## Selection of crystals with the cubic perovskite structure by band gap

The objective is to find, among 11 crystals with the cubic perovskite structure, a crystal whose band gap is 6.196 eV within 0.200 eV. Each candidate is calculated separately with WC in Elk 10.4.9. The crystal structures used here had previously been relaxed with r2SCAN.

Known values of the mean atomic mass for the candidates are as follows.

| candidate | mean atomic mass (u) |
|---|---|
| PbZrO3 | 69.28 |
| BaNbO3 | 55.65 |
| SnPbO3 | 74.78 |
| SrTiO3 | 36.70 |
| BaTaO3 | 73.26 |
| BaTiO3 | 46.64 |
| PbTiO3 | 60.61 |
| TiGeO3 | 33.70 |
| NaMgF3 | 20.86 |
| TiSnO3 | 42.91 |
| CsMgF3 | 42.84 |

Earlier results for crystals with the cubic perovskite structure show that those with a higher mean atomic mass mostly have a smaller band gap. This guides the choice of the next candidate.

1. A first calculation, for PbZrO3, gives 2.297 eV.
2. With the result too low, a candidate with a lower mean atomic mass is selected, namely SrTiO3 at 36.70 u. It yields 1.809 eV.
3. The calculation for SrTiO3 runs against the rule of thumb, moving the result away from the target. Other influences besides the mean atomic mass must be present. The search continues. Since the result falls short of the target, the next candidate should have a lower mean atomic mass. This is NaMgF3 (20.86 u), which gives 6.139 eV.

This is the crystal that was sought, and the search ends.